**Searching crystals that contain germanium for a target elastic constant C11**

Which of 10 crystals that contain germanium has an elastic constant C11 of 203.84 GPa, within 6.00 GPa? We calculated the elastic constant C11 with PW91 in VASP, one candidate at a time.

Earlier calculations provide the volume per atom for all candidates. The table lists them.

```
candidate              volume per atom (Å³)
HfPtGe (half-Heusler)                 19.70
Ni3Ge (Cu3Au type)                    11.49
GeSe (R3m)                            23.66
SiGe (zinc blende)                    22.12
Si6GeSn (R3m)                         22.56
GeS (rock salt)                       20.13
TiNiGe (half-Heusler)                 15.19
ZrPtGe (half-Heusler)                 20.01
GeSe (rock salt)                      22.77
GeTe (R3m)                            28.22
```

The choice of candidates followed a trend from earlier results for crystals that contain germanium. In these, the elastic constant C11 mostly falls as the volume per atom rises. We began with GeSe (R3m), which gives 98.11 GPa. To raise the result, we chose Ni3Ge, whose volume per atom is smaller (11.49 Å³). This gives 270.09 GPa. The linear estimate for the volume per atom is 16.18 Å³. Among those left, TiNiGe is closest, at 15.19 Å³. Its value is 236.53 GPa. A straight line through the last two results puts the target at a volume per atom of about 18.79 Å³. Of the remaining candidates, HfPtGe comes nearest (19.70 Å³). It gives 206.31 GPa. HfPtGe meets the target with 206.31 GPa, after four runs.